One of 12 films that contain tin is wanted with a minimum direct gap of 1.4 eV, within 0.1 eV. Candidates are calculated one at a time with PBEsol, using the unnamed code.

Previous calculations supply the starting point here, namely the mean nearest-neighbour distance of each candidate:

| candidate | crystal structure | film | mean nearest-neighbour distance (Å) |
|---|---|---|---|
| SnO2(001) | rutile | 4.8 Å | 1.9697 |
| ZrPtSn2Te8(110) | – | 11 Å, Zr at the surface | 2.7471 |
| ZnSnF6(10-10) | R-3 | 6.0 Å | 1.9193 |
| GeSn4Te2S3(010) | R3m | 4.2 Å | 2.6466 |
| ZnBeGeSnP4(100) | I-4 | 13.5 Å | 2.2518 |
| BeAg2SnS4(100) | I-4 | 5.6 Å | 2.1999 |
| Ge2SnO6(001) | C2/c | 5.3 Å | 1.7874 |
| Ge3Sn3Te3SeS2(010) | Cm | 12.4 Å | 2.6167 |
| WSnO4(110) | I4_1md | 4.8 Å | 1.8363 |
| CaSnO3(10-11) | R-3 | 18.2 Å | 2.0827 |
| Mg2SnS3(010) | Immm | 5.5 Å | 2.5295 |
| Ba2SnPbO6(100) | – | 9 Å, O at the surface | 2.1556 |

Earlier results for films that contain tin offer a useful guide: among them, a larger mean nearest-neighbour distance mostly goes with a smaller minimum direct gap. That pattern shapes the choice of which candidate to try.

For SnO2(001), the first crystal tried, the result is 0.8 eV. Since the value is below the target, the search moves to a crystal with a smaller mean nearest-neighbour distance, namely Ge2SnO6(001) (1.7874 Å), which gives 1.4 eV. That is within the tolerance, so this crystal is the one the search was looking for, found after two runs.